**Which of the crystals of space group Cm has the wanted minimum direct gap**

Goal: a minimum direct gap of 1.175 eV, to within 0.090 eV. The candidates are 12 crystals of space group Cm. PBE+D3(BJ) calculations in Quantum ESPRESSO are run for one at a time.

We already have the mean atomic mass for all candidates:

```
candidate,mean atomic mass (u)
BiSbSe3,113.5
AlAgBr2Cl2,60.9
ZnCdBr2Cl2,68.1
AlGa2InS6,47.4
Bi2Sb2Se3S3,99.5
Sb4Te3S3,96.6
Al2BAsN4,24.5
Sb4SeS5,72.6
In8Se5S3,88.1
Bi3AsSe6,117.6
In6TeSe4S,97.0
Sn2SeS3,68.8
```

We can use a trend here. Earlier results for crystals of space group Cm show that the minimum direct gap is mostly smaller where the mean atomic mass is higher. This points to the next candidate.

Candidate one is In6TeSe4S. Its calculated minimum direct gap is 0.758 eV. The value is below the target. Next is In8Se5S3, with a lower mean atomic mass of 88.1 u. It gives 0.461 eV. This goes against the rule of thumb. In8Se5S3 moved the result away from the target. Other factors matter besides mean atomic mass. The search continues. As the value falls short of the target, the next candidate is chosen with a lower mean atomic mass. This is Sn2SeS3 (68.8 u), which yields 1.191 eV. Close enough. This is the crystal with a result near 1.175 eV, and no more candidates are needed.